Using SevenNet-0 in SevenNet, the volume per atom was computed candidate by candidate to find, among 10 crystals of space group R-3m, one at 14.8 Å³ within 0.5 Å³. The previously known mean atomic mass of the candidates is tabulated below.

```
candidate    mean atomic mass (u)
DyScTe2                    115.66
LaCo2Si                     71.22
GaAlN2                      31.18
CuSbS2                      62.36
TiAl4                       31.16
ScZn2Al3O8                  27.48
NaInF4                      35.63
Sc3AlN4                     27.23
CaTa4Sn3O14                 61.09
SnSiO4                      35.13
```

For crystals of space group R-3m, earlier results indicated that the volume per atom was mostly larger when the mean atomic mass was higher. The choice of candidates followed this trend.

For DyScTe2, calculated first, the volume per atom came out as 27.3 Å³.

The result exceeded the target, so a candidate with a lower mean atomic mass was calculated next. For CaTa4Sn3O14, with 61.09 u, the result was 13.9 Å³.

A straight line through the last two results placed the target at a mean atomic mass of about 64.76 u. Of the remaining candidates, CuSbS2 came closest, with 62.36 u, and gave 19.1 Å³.

The search terminated after three runs without identifying the wanted crystal. Its mean atomic mass was constrained by the results and the guiding rule to lie between 61.09 u and 62.36 u, yet the untried candidates all lay outside this range. The result closest to it was 13.9 Å³, obtained for CaTa4Sn3O14.